We search for the compressive stress along x that sets the shortest interatomic distance of Sn (diamond) to 2.852 Å within 0.001 Å. Each run uses r2SCAN in the unnamed code. Calculations are available only at -3, -2, -1 and 0 GPa.

The first run, at 0 GPa, gives 2.843 Å. Starting from the end of the range gives a value that falls short of the target. All remaining settings lie on one side. The next choice is -1 GPa, giving 2.851 Å. This is within the tolerance, so no further run is needed.